Tuning the density of states near the Fermi level of ReMoS4 (single layer) through the biaxial strain in its plane

The aim of this part is to find the biaxial strain in its plane at which the density of states near the Fermi level of ReMoS4 (single layer) reaches 0.56 states/eV per atom, to within 0.01 states/eV per atom, using r2SCAN calculations in VASP 6.6.1. Only the settings 0, +1.5, +3 and +4.5 % were available for the runs.

The search begins at +3 %, where the result is 0.37 states/eV per atom. This value is lower than the target, and to find out which way to go a second run was made at 0 %, which gives 0.56 states/eV per atom. As this falls within the allowed deviation from 0.56 states/eV per atom, the search stopped here, having taken two runs in total.